**Finding the biaxial strain in the (0001) plane that gives Sc2AlGaN4 (P3m1) a set density**

The biaxial strain in the (0001) plane is sought at which the density of Sc2AlGaN4 (P3m1) comes to 4.06 g/cm³ (tolerance 0.01 g/cm³). Method: PBEsol in VASP. Runs can be made at -3, -2, -1 and 0 % only.

First, at -3 %, the result is 4.15 g/cm³.

Stretching a crystal usually lowers its density. With the value too high, the search moves to -2 %, which gives 4.11 g/cm³.

Drawing a straight line through the last two results gives roughly -0.7 %. The closest setting, -1 %, yields 4.06 g/cm³.

The target of 4.06 g/cm³ is met within the tolerance, and the search stops here.